Screening crystals of two elements for a chosen value of the density

To find which of 10 crystals of two elements reaches a density of 5.54 g/cm³ within 0.20 g/cm³, the candidates are calculated one by one with PBEsol in VASP 6.6.1. For all candidates, the known mean atomic mass is given in the following table.

| candidate | structure | mean atomic mass (u) |
|---|---|---|
| Al2Cu3 | C2/m | 48.9 |
| MnS | wurtzite | 43.5 |
| Cd2Au | antifluorite | 140.6 |
| SbO2 | C2/c | 51.3 |
| AsO2 | C2/c | 35.6 |
| RuGe | P2_13 | 86.8 |
| LuCo2 | cubic Laves | 97.6 |
| GaN | NiAs type | 41.9 |
| Cr5Mo3 | P4/mmm | 68.5 |
| Sc2Se3 | Pnma | 65.4 |

For crystals of two elements, earlier results indicate that a higher mean atomic mass usually comes with a higher density. The search uses this as a guide. For SbO2, the first candidate, the density comes out as 6.67 g/cm³. The result is too high, so the next candidate should have a lower mean atomic mass: GaN, at 41.9 u, which gives 7.21 g/cm³. With GaN, the result departs from the target rather than approaching it, so mean atomic mass does not account for everything. The search proceeds. To bring the value down, the next candidate is AsO2, whose mean atomic mass is lower at 35.6 u. The result is 5.63 g/cm³. Since the result is close enough to the target of 5.54 g/cm³, this is the crystal sought, found after three runs.